Using r2SCAN+rVV10 in the unnamed code, the maximum gap near the Fermi level of 8 point defects in crystals that contain zirconium is calculated one at a time until one comes to 2.022 eV, within 0.090 eV. Earlier calculations give the distance to the site's neighbours for every candidate, as follows:

| candidate | crystal structure | defect | mean distance to neighbours (Å) |
|---|---|---|---|
| ZrHf3O8 | P-4m2 | 8.33% Si | 1.68 |
| ScZrAgS4 | Imma | Cl-doped, cell of 28 atoms | 2.74 |
| ZrO2 | I4_1/amd | N-doped, cell of 30 atoms | 2.17 |
| ZrTiO4 | P2/c | Hf-doped, cell of 36 atoms | 2.07 |
| Zr2AuIrSn2 | R3m | Ru-doped, cell of 24 atoms | 2.71 |
| ZrPtTeS3 | P3m1 | Sb-doped, cell of 24 atoms | 2.74 |
| ZrPI | – | 6.25% Te, sheet | 2.97 |
| BaZr2SnO6 | Pmm2 | Bi-doped, cell of 40 atoms | 2.47 |

Earlier results for point defects in crystals that contain zirconium show that those with a larger distance to the site's neighbours mostly have a smaller maximum gap near the Fermi level, so I used that to guide the choice.

First came Hf-doped ZrTiO4. Its maximum gap near the Fermi level came out at 3.269 eV. The result lies above the target. The next candidate was Bi-doped BaZr2SnO6, with a larger distance to the site's neighbours of 2.47 Å, and it gave 2.083 eV. That matches the target of 2.022 eV within the tolerance, so this is the crystal I was looking for. It took two runs to find it.